Setting the volume per atom of GeTe (R3m) by strain along [1-100] under uniaxial stress

For GeTe (R3m), we look for the strain along [1-100] under uniaxial stress that brings the volume per atom to 28.288 Å³, to within 0.010 Å³, using SevenNet-l3i5 calculations in SevenNet. The available settings are limited to -3, -2, -1 and 0 %.

We start at −1 %, which gives 28.353 Å³.
The value so far is too high. Since stretching a crystal usually gives it more volume, the next run uses −2 %, which gives 28.284 Å³.
That falls within tolerance, which finishes the search in two runs.
For exactly 28.288 Å³, interpolating between the runs gives a setting of about −1.94 %.